At which share of Se replaced by S does the mean nearest-neighbour distance of Ga2TeSe (single layer) reach 2.4775 Å, within 0.0020 Å? We answer this with r2SCAN calculations in GPAW. The choice of setting is limited to 0, 33.3, 66.7 and 100 %.

First run: 100 %, giving 2.4712 Å.

The starting setting was at the edge of the range, and its value is too low. So the search can only move one way. Next is 66.7 %, with a result of 2.4789 Å. This lies within the tolerance. The search stops here, after two runs.